**Tuning the Fermi velocity of CrWN2 (Pmm2) by biaxial strain in the (001) plane**

Goal: find the biaxial strain in the (001) plane at which CrWN2 (Pmm2) has a Fermi velocity of 3.27 ×10⁵ m/s, within 0.01 ×10⁵ m/s. We use r2SCAN calculations in VASP 6.6.1. The data set covers -1.6, -0.8, 0, +0.8 and +1.6 % and no other settings.

The search begins at +0.8 %, with a result of 3.23 ×10⁵ m/s. This is below the target, and the direction is not yet known. The next run is at 0 % and gives 3.27 ×10⁵ m/s. This is close enough to 3.27 ×10⁵ m/s. The search is complete.